**Screening films that contain barium for a target density of states near the Fermi level**

Which of 8 films that contain barium has a density of states near the Fermi level of 0.554 states/eV per atom, within 0.040 states/eV per atom? We calculate the density of states near the Fermi level with revPBE in SIESTA, one candidate at a time.

Earlier calculations give the mean nearest-neighbour distance of each candidate, listed in the table below.

```
candidate                           film  mean nearest-neighbour distance (Å)
BaSr2La3(11-20)  12 Å, Ba at the surface                                3.788
BaSrIrO4(001)    13 Å, Sr at the surface                                2.228
Ba2IrO4(001)     13 Å, Ba at the surface                                2.248
Ba3SrLa(100)     11 Å, La at the surface                                3.995
Ba4Sr(100)       11 Å, Ba at the surface                                4.127
BaIrPbO4(001)    13 Å, Pb at the surface                                2.224
CsBa3Sr(100)     11 Å, Cs at the surface                                4.195
Ba3SrCa(100)     11 Å, Ca at the surface                                4.041
```

Earlier results for films that contain barium show that those with a larger mean nearest-neighbour distance mostly have a higher density of states near the Fermi level. We use this to guide the choice.

We start with Ba3SrCa(100). Its density of states near the Fermi level is 0.834 states/eV per atom.

The value is too high, so we choose BaSr2La3(11-20), which has a smaller mean nearest-neighbour distance of 3.788 Å. The calculation gives 1.942 states/eV per atom.

With BaSr2La3(11-20), the result moved the wrong way. The rule of thumb does not always hold, so other things besides the mean nearest-neighbour distance matter. The search continues. We need a lower result, which points to a smaller mean nearest-neighbour distance. BaSrIrO4(001), with 2.228 Å, gives 0.554 states/eV per atom.

That is close enough to the target of 0.554 states/eV per atom, so the search ends with this crystal after three runs.